A search among crystals of space group Cm for a prescribed longitudinal speed of sound

From a pool of 10 crystals of space group Cm, one candidate at a time is calculated with SevenNet-0 in SevenNet, with the goal of finding a longitudinal speed of sound of 5.6 km/s to within 0.1 km/s.

Previously computed values of the mean nearest-neighbour distance are collected for all candidates in the following table.

<table>
<tr><th>candidate</th><th>mean nearest-neighbour distance (Å)</th></tr>
<tr><td>Y3Sc2InN6</td><td>2.331</td></tr>
<tr><td>Mg2Zn3O5</td><td>1.995</td></tr>
<tr><td>TiAu4Pt4</td><td>2.767</td></tr>
<tr><td>CuAgSi4Sb6</td><td>2.609</td></tr>
<tr><td>NiCu2Ir</td><td>2.531</td></tr>
<tr><td>Gd3GaO6</td><td>2.088</td></tr>
<tr><td>CoNi4Pt3Si8</td><td>2.341</td></tr>
<tr><td>ZnCd2HgS4</td><td>2.462</td></tr>
<tr><td>LaGdY10</td><td>3.578</td></tr>
<tr><td>Ga2SiGeO7</td><td>1.724</td></tr>
</table>

The choice of candidates is guided by the observation, from earlier results for crystals of space group Cm, that a larger mean nearest-neighbour distance tends to coincide with a lower longitudinal speed of sound.

1. LaGdY10 is calculated first and gives 2.9 km/s.
2. The result is below the target, so CuAgSi4Sb6, with a smaller mean nearest-neighbour distance of 2.609 Å, is calculated next and gives 3.6 km/s.
3. With the value too low, a smaller mean nearest-neighbour distance is sought, and Mg2Zn3O5 (1.995 Å) is selected. It returns 6.4 km/s.
4. A linear estimate based on the two latest results gives a mean nearest-neighbour distance of about 2.170 Å. The closest remaining crystal, Gd3GaO6 (2.088 Å), yields 4.0 km/s.

The search concludes without identifying a suitable crystal. The data gathered so far, together with the search criterion, place the required mean nearest-neighbour distance in the range 1.995 Å to 2.088 Å, yet no candidate still awaiting calculation lies in this range. The nearest value, 6.4 km/s, belongs to Mg2Zn3O5.